For Si3Ge5Sn2 (I-4m2), the biaxial strain in the (001) plane was sought at which the minimum direct gap equals 0.68 eV to within 0.02 eV, using VASP 6.6.1 with HSE06. All structures were relaxed beforehand with PBEsol, and these geometries were kept for the present calculations. Runs can be carried out at -1.2, 0, +1.2 and +2.4 % and at no other settings.

At 0 %, the first calculation yielded 0.74 eV.

Being above the target, this value calls for a second run to show which way to go. At -1.2 %, 0.78 eV was obtained.

The last step went the wrong way, so the next run was placed on the other side, at +1.2 %. It gave 0.68 eV.

This is within the tolerance of the target, and the search was ended after three runs.